Finding the strain along [1-100] under uniaxial stress that gives TaW2MoS8 (P3m1) a target volume per atom

We want the strain along [1-100] under uniaxial stress at which TaW2MoS8 (P3m1) has a volume per atom of 18.45 Å³, to within 0.03 Å³. The runs use r2SCAN+D3(BJ) in VASP. The available settings are -1.5, 0, +1.5 and +3 %. There are no runs at any other setting.

First run, at 0 %: 18.28 Å³. Current value: too low. The physics says that stretching a crystal usually gives it more volume, so the next setting is +3 %, and it yields 18.63 Å³. A linear estimate from the last two runs gives about +1.5 %. The closest available setting is +1.5 %, and it gives 18.45 Å³. That meets the target of 18.45 Å³ within the tolerance, which ends the search.